Search among 11 crystals of space group R-3m that contain molybdenum for a density of states near the Fermi level of 0.63 states/eV per atom within 0.02 states/eV per atom, calculating one candidate at a time with LDA in SIESTA 5.4.2. From earlier calculations, the candidates have the following volumes per atom.

| candidate | volume per atom (Å³) |
|---|---|
| RuMoN2 | 9.561 |
| Mo2SiC | 12.534 |
| AlMo | 15.033 |
| Nb2V2MoC5 | 9.857 |
| Ti2Nb2MoC5 | 10.288 |
| Ta2Nb2MoC5 | 10.668 |
| Hf2Nb2MoC5 | 11.125 |
| MoB3 | 8.899 |
| TiMoC2 | 9.843 |
| WMo | 15.676 |
| NiMo | 12.695 |

Earlier results for crystals of space group R-3m that contain molybdenum show that those with a larger volume per atom mostly have a higher density of states near the Fermi level. This guides the choice.

Run 1 is WMo, with density of states near the Fermi level at 0.75 states/eV per atom. To bring the result down, AlMo was tried, having a smaller volume per atom of 15.033 Å³. It gives 0.63 states/eV per atom. It is within tolerance, so this is the crystal sought.